We ask at which pressure the band gap of W3MoS8 (P-6m2) reaches 1.085 eV, within 0.010 eV. We answer this with GFN1-xTB calculations in tblite. Calculations are available only at 0, 2, 4 and 8 GPa.

We begin with 0 GPa, which gives 0.812 eV.

Starting from the end of the range gives a value that falls short of the target. All remaining settings lie on one side. The next choice is 4 GPa, giving 1.084 eV. This is within the tolerance, so no further run is needed.